Search over biaxial strain in the (010) plane for Nb2B2SO7 (Cm): the volume per atom should come to 9.51 Å³ within 0.02 Å³. Calculations: PBEsol, VASP 6.6.1. Calculations can be done at -3, -2, -1 and 0 % only.

Run 1 at -2 % yields 9.68 Å³.

So far the result is too high. Because stretching a crystal usually gives it more volume, the search moves to -3 %. The result there is 9.52 Å³.

That lies close enough to the target of 9.51 Å³, and the search stops here after two runs.